## Locating the wanted shear modulus among crystals that contain indium

Task: find which of 13 crystals that contain indium has a shear modulus of 64.08 GPa, within 2.00 GPa. The shear modulus is calculated for one candidate at a time with SevenNet-l3i5 in SevenNet. The formation energy of every candidate is known from earlier calculations and is listed below.

```
candidate	structure	formation energy (eV/atom)
AlGaInN3	P3m1	-0.536
AlGaIn3P3N2	Cm	-0.209
Al2Ga3InP6	Pm	-0.460
Sc2AlInO6	P-6m2	-2.804
AlIn4P5	R3m	-0.288
ScInSi2O7	C2	-2.700
YInN2	I4_1/amd	-0.725
Y3GaInN5	R3m	-0.966
Al2GaIn5P8	Fmm2	-0.356
In6As4PN	Pmm2	-0.122
In2CO	R3m	-0.179
ScInCdO4	R3m	-2.059
InCu7O4	P2/m	-0.465
```

For crystals that contain indium, the shear modulus is mostly lower where the formation energy is higher, according to earlier results. The next candidate is chosen on this basis.

First, InCu7O4 is calculated. Its shear modulus is 9.32 GPa. The result lies below the target, so the search moves to a lower formation energy. Sc2AlInO6, at -2.804 eV/atom, gives 64.08 GPa. This crystal is the match, found after two runs.